Search among 13 cadmium-doped crystals for one with a change in volume per atom of 1.0 %, with a tolerance of 0.2 %. The change in volume per atom of each candidate is calculated in turn, with LDA in the unnamed plane-wave code.

From earlier runs, the distance to the site's neighbours of each candidate is as follows.

| candidate | crystal structure | defect | mean distance to neighbours (Å) |
|---|---|---|---|
| Sc3In2N5 | R-3m | Cd-doped, cell of 30 atoms | 2.3604 |
| GaIn3SbP3 | R3m | Cd-doped, cell of 32 atoms | 2.5696 |
| Al2GaP3 | P3m1 | Cd-doped, cell of 24 atoms | 2.4762 |
| Al3GaIn2As6 | C2/m | Cd-doped, cell of 36 atoms | 2.8716 |
| InGaZnO4 | R3m | Cd-doped, cell of 28 atoms | 2.1055 |
| ZnHg2Te3 | Imm2 | Cd-doped, cell of 30 atoms | 2.7685 |
| Mg2TaPt3 | P4/mmm | Cd-doped, cell of 24 atoms | 2.8058 |
| LaYAl2O6 | R32 | Cd-doped, cell of 40 atoms | 2.1177 |
| Li2SiO3 | Cmc2_1 | Cd-doped, cell of 36 atoms | 2.3020 |
| GaInAs2 | P3m1 | Cd-doped, cell of 32 atoms | 2.5422 |
| GaInSbAs | R3m | Cd-doped, cell of 28 atoms | 2.6732 |
| ScAlGaInO6 | R3 | Cd-doped, cell of 40 atoms | 2.1788 |
| LaPd2As2 | I4/mmm | Cd-doped, cell of 25 atoms | 2.6617 |

Earlier results for cadmium-doped crystals show that those with a larger distance to the site's neighbours mostly have a smaller change in volume per atom. This guides the choice among the candidates.

1. For Cd-doped ScAlGaInO6, the first candidate, the calculated change in volume per atom is 3.0 %.
2. Above target, so the next pick is Cd-doped Al2GaP3, whose distance to the site's neighbours, 2.4762 Å, is larger. Result: 1.5 %.
3. A linear estimate from the last two results places the target near a distance to the site's neighbours of 2.5753 Å. The closest remaining candidate is Cd-doped GaIn3SbP3 (2.5696 Å), which gives 1.0 %.

That matches the target within tolerance, and the search ends with this crystal.